## Which of the crystals of space group Pmmm has the desired net spin moment per atom?

Among 10 crystals of space group Pmmm, I looked for one with a net spin moment per atom of 1.613 μB (within 0.060 μB), calculating candidates one by one with r2SCAN in the unnamed code. The volume per atom of each candidate is known from earlier calculations and is listed below.

<table>
<tr><th>candidate</th><th>volume per atom (Å³)</th></tr>
<tr><td>Mn2PdPt</td><td>14.83</td></tr>
<tr><td>MnZnNiRh</td><td>12.86</td></tr>
<tr><td>Mn2AuPd</td><td>15.46</td></tr>
<tr><td>Fe2Co3Ni2Pd</td><td>11.55</td></tr>
<tr><td>MnAlNiRh</td><td>12.93</td></tr>
<tr><td>Fe3Ni8Pt</td><td>11.33</td></tr>
<tr><td>MnFeNi3Pd3</td><td>12.89</td></tr>
<tr><td>Fe2Co3Ni3</td><td>10.91</td></tr>
<tr><td>MnInNiRh</td><td>14.64</td></tr>
<tr><td>Hf3VN4</td><td>11.18</td></tr>
</table>

For crystals of space group Pmmm, previous results indicate that the volume per atom and the net spin moment per atom tend to move in opposite directions: where the volume per atom is larger, the net spin moment per atom is mostly smaller. This informs the order of candidates.

The first candidate is Mn2PdPt, with a calculated net spin moment per atom of 0.000 μB. The value is too low. Moving to a smaller volume per atom, the next candidate was Fe2Co3Ni3, with 10.91 Å³, and it gave 1.636 μB. This is close enough: Fe2Co3Ni3 gives 1.636 μB, so no further candidates were calculated.